Here we search 11 crystals that contain lithium for a minimum direct gap of 1.4 eV, allowing 0.1 eV either way. Every calculation is a PBEsol run in GPAW, made for one candidate before moving on. The crystal structures had been relaxed beforehand with r2SCAN.

The known mean atomic masses of the candidates are these.

\begin{tabular}{lrr}
\hline
candidate & structure & mean atomic mass (u) \\
\hline
LiNbSe3 & R3c & 67.35 \\
LiSi2N3 & Cmc2\_1 & 17.52 \\
LiAlSe2 & I-42d & 47.97 \\
LiMgAs & half-Heusler & 35.39 \\
LiMgN & half-Heusler & 15.08 \\
LiInTe2 & I-42d & 94.24 \\
LiInSe2 & I-42d & 69.93 \\
LiNbO3 & R3c & 29.57 \\
LiGaSe2 & I-42d & 58.65 \\
LiInO2 & I4\_1/amd & 38.44 \\
LiTa2AgS6 & R3 & 66.91 \\
\hline
\end{tabular}

Among crystals that contain lithium, a higher mean atomic mass has mostly gone with a smaller minimum direct gap in earlier results, and this guides which candidate to try. The first candidate is LiGaSe2, whose minimum direct gap comes out at 2.1 eV. Too high, so a higher mean atomic mass is wanted. We take LiInSe2 (69.93 u), which yields 1.6 eV. To bring the value down, we move to LiInTe2, whose mean atomic mass of 94.24 u is higher. Its result is 1.4 eV. This is the crystal that meets the target of 1.4 eV, and we stop after three runs.